This page records a search among 13 crystals that contain gallium for a band gap of 0.90 eV (tolerance 0.20 eV). Calculations were done one by one with TASK in VASP 6.6.1. Structure relaxation was done earlier with HSE06, and I kept those structures here.

I had the mean atomic mass for every candidate beforehand. Here it is:

| candidate | structure | mean atomic mass (u) |
|---|---|---|
| Al4GaAsP4 | Cm | 38 |
| Ga2TeS2 | I4_1md | 66 |
| GaAs | wurtzite | 72 |
| Ga3PN2 | Cmc2_1 | 45 |
| KGaO2 | R-3m | 35 |
| GaBN2 | R3m | 27 |
| Ga2BAs2P | Imm2 | 55 |
| Al3GaCd4As4S4 | R3m | 64 |
| AlGa4InN6 | Cmmm | 42 |
| GaCuS2 | R-3m | 49 |
| Ga3CuAsPTe2 | I2_12_12_1 | 79 |
| Ga2Ag2TeSe3 | C2 | 90 |
| LiGaO2 | R-3m | 27 |

The choice follows a trend seen earlier among crystals that contain gallium, where a higher mean atomic mass mostly goes with a smaller band gap.

1. I started with LiGaO2, which gives 5.07 eV.
2. Since the result is above the target, I picked Ga3CuAsPTe2, with a higher mean atomic mass of 79 u. Its result is 0.86 eV.

This crystal is the match, and the search is finished after two runs.